**The pressure that gives MoSnTe4 (P2_1/m) a chosen density of states near the Fermi level**

Task: find the pressure at which the density of states near the Fermi level of MoSnTe4 (P2_1/m) reaches 0.630 states/eV per atom, within 0.008 states/eV per atom. Calculations with LDA in VASP answer this. Structures come from an earlier relaxation with PBE+D3(BJ). Runs are possible only at 0, 1, 2, 3 and 4 GPa.

A first calculation at 3 GPa returns 0.591 states/eV per atom. That is too low. One run cannot show which way to go, so a second one follows at 2 GPa. It gives 0.597 states/eV per atom. That step moved toward the target, not far enough. A run at 1 GPa yields 0.613 states/eV per atom. A straight line through the last two runs reaches the target near -0.1 GPa. The nearest available setting is 0 GPa, which gives 0.632 states/eV per atom. That is within the tolerance of the target, so the search ends.

Listed here in chronological order are all the runs just described.

| pressure (GPa) | DOS within 0.4 eV of the Fermi level (states/eV per atom) |
|---|---|
| 3 | 0.591 |
| 2 | 0.597 |
| 1 | 0.613 |
| 0 | 0.632 |